A search was made for the biaxial strain in the (001) plane that brought the density of HfWO4 (P4/nmm) to 11.452 g/cm³, within 0.020 g/cm³, using calculations with PBEsol in VASP. No settings other than -1, 0, +1 and +2 % could be used for the runs.

The first run, at 0 %, gave 11.617 g/cm³. The current value was too high, and because stretching a crystal usually lowers its density, the search turned to the side this implied. At +1 % the result was 11.450 g/cm³. As this was within the tolerance, the search stopped at that point. From interpolation between the results, the value of 11.452 g/cm³ itself would be obtained at roughly +0.99 %.